# Selecting among crystals that contain yttrium by shear modulus

Using PBEsol in VASP 6.6.1, we calculate the shear modulus of 9 crystals that contain yttrium one by one until a value of 69 GPa, within 3 GPa, is found.

The following table lists the volume per atom of the candidates, taken from earlier calculations.

| candidate | structure | volume per atom (Å³) |
|---|---|---|
| YAsO3 | R3m | 17.2 |
| Y4AsPSe3 | P-6m2 | 26.5 |
| YScInN3 | P3m1 | 12.7 |
| YScV2O8 | I-4 | 11.0 |
| YScIn2N4 | I-4m2 | 12.7 |
| Y2SO2 | P-3m1 | 16.0 |
| YTi2S4I | P4/mmm | 24.5 |
| YAl2GaN4 | P-42m | 12.4 |
| Y2AlN3 | I4/mmm | 12.8 |

The choice of candidates follows a trend from earlier results for crystals that contain yttrium: a larger volume per atom mostly comes with a lower shear modulus.

We start with YScInN3, which gives 107 GPa. To lower the result, we select YAsO3, with a larger volume per atom of 17.2 Å³. Its value is 21 GPa. A straight line through the last two results puts the target at a volume per atom of about 14.7 Å³. Of the remaining candidates, Y2SO2 comes nearest (16.0 Å³), and it gives 70 GPa. This crystal meets the target, and no further candidates are examined.